Matching a set formation energy: survey of crystals of space group P2/m

We require a crystal, from 10 crystals of space group P2/m, whose formation energy is -1.76 eV/atom (tolerance 0.10 eV/atom). Each candidate is calculated in turn with the unnamed plane-wave code at the PBE level.

Values of mean nearest-neighbour distance from earlier calculations are available for all candidates and are given here.

| candidate | mean nearest-neighbour distance (Å) |
|---|---|
| Cu3PtSn4 | 2.664 |
| La2Fe3Ru3Si4 | 2.509 |
| Ti3GeO8 | 1.937 |
| Pb4TeSeS2 | 3.051 |
| Ca3CdCu2O6 | 2.073 |
| TiTaRu2 | 2.659 |
| Ge3C | 2.035 |
| In6CoCu2Pd3 | 2.701 |
| Zr3GeO8 | 2.022 |
| Hf3GeO8 | 2.018 |

The selection draws on earlier results for crystals of space group P2/m, in which a larger mean nearest-neighbour distance has mostly been accompanied by a higher formation energy.

Starting with Pb4TeSeS2, the formation energy comes out at -0.50 eV/atom.

Being too high, this points towards a smaller mean nearest-neighbour distance. The candidate Cu3PtSn4, with a mean nearest-neighbour distance of 2.664 Å, gives -0.17 eV/atom.

Contrary to the rule of thumb, Cu3PtSn4 took the value further from the target, which shows that more than the mean nearest-neighbour distance is involved. Since the value is too high, the search moves to a smaller mean nearest-neighbour distance and takes Ca3CdCu2O6 (2.073 Å), which yields -1.73 eV/atom.

This is the crystal sought, and the search ends after three runs.